One candidate at a time, PBE calculations in VASP 6.6.1 give the density of states near the Fermi level of 8 films that contain lanthanum, until one reaches 1.487 states/eV per atom within 0.050 states/eV per atom. From earlier calculations, the candidates have the following mean nearest-neighbour distances.

```
candidate       crystal structure                    film  mean nearest-neighbour distance (Å)
La3Y(0001)                      –  9 Å, La at the surface                                 3.64
LaPt2SiGe(100)             P4/nmm                   4.4 Å                                 2.55
La2Sb(100)                 I4/mmm                   4.7 Å                                 3.23
LaPtGe(110)                I4_1md                   6.1 Å                                 2.64
La9Al2In(111)                   –  9 Å, Al at the surface                                 3.38
LaC2(001)                  I4/mmm                  13.1 Å                                 1.72
LaCo2SiGe(100)               I4mm                   4.0 Å                                 2.37
LaZnNi(10-10)               P-62m                   6.3 Å                                 2.69
```

Earlier results for films that contain lanthanum show that those with a larger mean nearest-neighbour distance mostly have a higher density of states near the Fermi level, which guides the choice.

La2Sb(100) comes first and gives 1.922 states/eV per atom. To lower the result, LaPtGe(110) is chosen for its smaller mean nearest-neighbour distance of 2.64 Å. It gives 0.713 states/eV per atom. The result is too low. Next is LaZnNi(10-10), whose mean nearest-neighbour distance is larger (2.69 Å), giving 0.931 states/eV per atom. After three runs, the search ends without a match. The results so far and the rule guiding the search place the wanted mean nearest-neighbour distance between 2.69 Å and 3.23 Å, and no untried candidate falls in that range. The closest result was that of La2Sb(100), at 1.922 states/eV per atom.